Task: determine the strain along [0001] under uniaxial stress for which the volume per atom of CoCuAg2 (R3m) equals 14.539 Å³ to within 0.009 Å³, using PET-OMat-S calculations in UPET. The available settings are -3, -2, -1 and 0 %. Runs cannot be performed anywhere else.

We start at 0 % and obtain 14.728 Å³. So far the result is too high, and stretching a crystal usually gives it more volume. This points to -2 %, where we obtain 14.598 Å³.

A straight line through the two latest results meets the target near -2.9 %, so the next run is at -3 %: 14.541 Å³. This meets the target: at -3 % the value is 14.541 Å³, against 14.539 Å³, after three runs.

For reference, all of the runs are set out below in the order in which they were made.

| strain (%) | volume per atom (Å³) |
|---|---|
| 0 | 14.728 |
| -2 | 14.598 |
| -3 | 14.541 |